### Screening crystals that contain selenium for a chosen band gap

This section records a search among 13 crystals that contain selenium for one with a band gap of 2.89 eV, within 0.10 eV. Each candidate was calculated in turn with PW91 in GPAW. For the structures I relied on a prior relaxation with PBEsol.

Below, each candidate is listed with its known mean atomic mass.

| candidate | structure | mean atomic mass (u) |
|---|---|---|
| Li2Se | antifluorite | 31 |
| Cd3TeSe2 | P3m1 | 104 |
| Sr2TeSeO6 | Pm | 48 |
| Pb5TeSe2S2 | I4mm | 139 |
| Sc2GeTe3Se | Imm2 | 89 |
| Ge2Se3S | C2 | 69 |
| Ca4Sb2Se | P-6m2 | 69 |
| ZrMoSe5 | I4mm | 83 |
| Sn4SeS7 | R3m | 65 |
| Ga2Tl2TeSe3 | Fmm2 | 114 |
| OsSe2 | Pnnm | 116 |
| YAlSe3 | R-3c | 71 |
| ScGeSbSe4 | I-4m2 | 79 |

I relied on a trend seen in earlier results for crystals that contain selenium: where the mean atomic mass is higher, the band gap mostly falls.

A first run for Cd3TeSe2 gives 0.17 eV. Too low, so I looked for a lower mean atomic mass and took Li2Se (31 u). The result is 2.96 eV. I therefore take this crystal as the answer to the search, after two runs in total.